## Search among crystals of three elements for a target elastic constant C33

The question was which of 11 crystals of three elements has an elastic constant C33 of 78 GPa, within 10 GPa. We calculated the elastic constant C33 for one candidate at a time with vdW-DF-C09 in SIESTA. Values of volume per atom for all candidates were available from earlier calculations:

```
candidate,volume per atom (Å³)
ZrSnSe4 (P-3m1),25.38
LaScO3 (P-6m2),18.46
NbSn3S8 (P-3m1),21.86
CdH2O2 (P-3m1),9.53
InBN2 (P3m1),10.59
RbTlH2 (P4/mmm),20.08
ZrSnTe4 (P-3m1),30.67
MgSnN2 (P3m1),14.49
GaAlSb2 (R3m),29.46
MgGeN2 (R-3m),9.75
B2PN (P-6m2),11.79
```

Earlier results had shown that, for crystals of three elements, the volume per atom and elastic constant C33 mostly move in opposite directions, a larger volume per atom going with a lower elastic constant C33. This informed the choice.

1. The first candidate was MgSnN2, and its elastic constant C33 came out as 190 GPa.
2. Since the result was too high, we chose RbTlH2, with a larger volume per atom (20.08 Å³). Its result was 69 GPa.

This was the crystal we were looking for, so the search ended after two runs.